## Finding the strain along [001] under uniaxial stress at which Ba3Ti2TaO9 (Cmmm) reaches a target uniaxial stress

Using PBEsol in the unnamed code, we search for the strain along [001] under uniaxial stress at which the uniaxial stress of Ba3Ti2TaO9 (Cmmm) equals -1.378 GPa within 0.300 GPa. In this exercise, calculations are limited to -1, -0.5, +0.5 and +1 %.

Starting at +0.5 %, we obtain 1.403 GPa.

So far the value is too high. Since more stretching needs more tensile stress, the next run uses -0.5 %, which gives -1.459 GPa.

The result is within the tolerance, and the search is finished after two runs.

For exactly -1.378 GPa, interpolating between the runs gives a setting of about -0.472 %.